Selecting a crystal by Young's modulus among crystals of space group P-43m

Which of 12 crystals of space group P-43m has a Young's modulus of 86.43 GPa, within 10.00 GPa? The Young's modulus is calculated with PET-OMat-S in UPET, one candidate at a time.

Earlier calculations give the mean nearest-neighbour distance for each candidate, as listed below.

```
candidate,mean nearest-neighbour distance (Å)
MgCd3Te4,2.84
Si3Bi4,2.75
Mg3Ag2Te4,2.84
Ge3C5,1.78
AlIn3N4,2.03
Sr4GeBr4,3.10
Nb4Co4SiGe3,2.46
CdHg3Se4,2.70
VMn3Fe4Co4Si4,2.42
Co4OsN4,1.94
Y3ScPt4Bi4,2.87
Mn8Co4Si3Ge,2.44
```

Among crystals of space group P-43m, a larger mean nearest-neighbour distance has mostly gone with a lower Young's modulus in earlier results. The search uses this as a guide.

Starting with Nb4Co4SiGe3, the Young's modulus comes out as 236.20 GPa.

Too high. Next comes Y3ScPt4Bi4, whose mean nearest-neighbour distance is larger at 2.87 Å, and it gives 108.74 GPa.

Since the result is too high, Sr4GeBr4 is chosen for its larger mean nearest-neighbour distance (3.10 Å). It gives 11.39 GPa.

After three runs, no crystal matching the target of 86.43 GPa was found. The results and the search rule place the required mean nearest-neighbour distance between 2.87 Å and 3.10 Å. No remaining candidate lies in this interval. Closest so far: Y3ScPt4Bi4, with 108.74 GPa.